Among 12 crystals that contain sulfur, we look for a volume per atom of 21.41 Å³. A deviation of up to 0.30 Å³ is accepted. Candidates are calculated one by one with PET-OMAD-S, using UPET. The table below gives the mean atomic mass of all candidates. These values are known beforehand.

<table>
<tr><th>candidate</th><th>structure</th><th>mean atomic mass (u)</th></tr>
<tr><td>K3Li5S4</td><td>P-43m</td><td>23.4</td></tr>
<tr><td>Zn2Cd3Te2S3</td><td>Cm</td><td>81.9</td></tr>
<tr><td>Pb4SeS3</td><td>Pm-3m</td><td>125.5</td></tr>
<tr><td>NbSbS4</td><td>Cmmm</td><td>57.2</td></tr>
<tr><td>BiSbTe2S</td><td>Cm</td><td>123.6</td></tr>
<tr><td>Li2In2Te3S</td><td>C2</td><td>82.3</td></tr>
<tr><td>Cd4SeS3</td><td>Cm</td><td>78.1</td></tr>
<tr><td>Ge6SeS5</td><td>P-3m1</td><td>56.3</td></tr>
<tr><td>NaLaS2</td><td>I4_1/amd</td><td>56.5</td></tr>
<tr><td>MgZnSeS</td><td>P3m1</td><td>50.2</td></tr>
<tr><td>Na2LiY3S6</td><td>C2/m</td><td>42.7</td></tr>
<tr><td>Pb2Se3S</td><td>Fmm2</td><td>113.9</td></tr>
</table>

Earlier results for crystals that contain sulfur give a useful rule. A higher mean atomic mass mostly comes with a larger volume per atom. So the mean atomic mass guides the choice.

First candidate: Zn2Cd3Te2S3. Result: 25.61 Å³. Since the result is too high, we choose a crystal with a lower mean atomic mass. This is Na2LiY3S6, at 42.7 u. Its result is 21.40 Å³. This crystal meets the target of 21.41 Å³. The search ends after two runs.